# Tuning the minimum direct gap of Ga3InTe2Se2 (P3m1) through the biaxial strain in the (0001) plane

The aim is to find the biaxial strain in the (0001) plane at which the minimum direct gap of Ga3InTe2Se2 (P3m1) reaches 0.742 eV within 0.020 eV. Each run uses PBE+D3(BJ) in VASP. Only the settings -2.4, -1.6, -0.8 and 0 % are available for calculation.

The first run, at 0 %, gives 0.361 eV. At the starting setting, which lies at one end of the range, the value came out too low. All remaining candidates lie on one side of this setting. Of these, -0.8 % was run next. Its result is 0.467 eV. Drawing a straight line through the last two runs gives about -2.88 %. At -2.4 %, the nearest available setting, the result is 0.742 eV. The target is met at -2.4 %, with 0.742 eV. In total, three runs were made.